Looking through gallium-doped crystals for a target maximum gap near the Fermi level

Which of 13 gallium-doped crystals has a maximum gap near the Fermi level of 3.242 eV, within 0.100 eV? We calculate the maximum gap near the Fermi level with r2SCAN in VASP 6.6.1, one candidate at a time.

From earlier calculations, the candidates have the following values of distance to the site's neighbours.

```
candidate  crystal structure                      defect  mean distance to neighbours (Å)
CdHgS2                 P-4m2  Ga-doped, cell of 32 atoms                           2.3218
CdZnS2                 P-4m2  Ga-doped, cell of 32 atoms                           2.3603
Hf3Si3N8                  C2  Ga-doped, cell of 28 atoms                           2.0415
Ge2SiN4                  R3m  Ga-doped, cell of 28 atoms                           1.9300
MgZnSiO4                  Cm  Ga-doped, cell of 28 atoms                           1.8642
SiGe2SnO8               C2/m  Ga-doped, cell of 48 atoms                           1.9678
CaLa2RuO6                R-3  Ga-doped, cell of 40 atoms                           2.0072
CdAs2                 I4_122  Ga-doped, cell of 24 atoms                           2.6352
SiGe3O8                 Pmmm  Ga-doped, cell of 36 atoms                           1.9218
Si4SnC5                 P3m1  Ga-doped, cell of 40 atoms                           2.0170
MgCuO2                P2_1/m  Ga-doped, cell of 32 atoms                           1.9413
MgCdS2                  R-3m  Ga-doped, cell of 28 atoms                           2.6476
Pb5Se4S                 R-3m  Ga-doped, cell of 30 atoms                           2.9054
```

In earlier results for gallium-doped crystals, the distance to the site's neighbours and the maximum gap near the Fermi level mostly move in opposite directions, so a larger distance to the site's neighbours points to a smaller maximum gap near the Fermi level. This guides the choice. A first calculation for Ga-doped CdHgS2 gives 0.573 eV. The value falls short of the target, so we go to a smaller distance to the site's neighbours. For Ga-doped SiGe3O8 (distance to the site's neighbours 1.9218 Å), the result is 3.202 eV. That is close enough to 3.242 eV, and the search among the crystals is complete.